Problem: find one of 8 crystals that contain arsenic with a mean nearest-neighbour distance of 2.403 Å, allowing 0.006 Å. Calculations use GFN1-xTB in tblite 0.8.0, one candidate at a time.

For all candidates, the mean atomic mass is available beforehand:

```
candidate    structure  mean atomic mass (u)
Al2AsP            R-3m                  40.0
GaAl3As4          Pmm2                  56.3
AlGaAsP3          P3m1                  44.1
B6AsP2N3          P31m                  20.3
AlGa3InAsP4         Cm                  55.0
Al3Ga4As6P         R3m                  60.0
In5AsP4           Imm2                  77.3
Al2In2AsP3         R3m                  56.4
```

Among crystals that contain arsenic, a higher mean atomic mass mostly goes with a larger mean nearest-neighbour distance, according to earlier results. The search uses this rule. Start with AlGa3InAsP4. The result is 2.418 Å. The value exceeds the target, so the choice moves to a lower mean atomic mass. AlGaAsP3 (44.1 u) gives 2.400 Å. Since this agrees with the target 2.403 Å, the crystal sought has been found.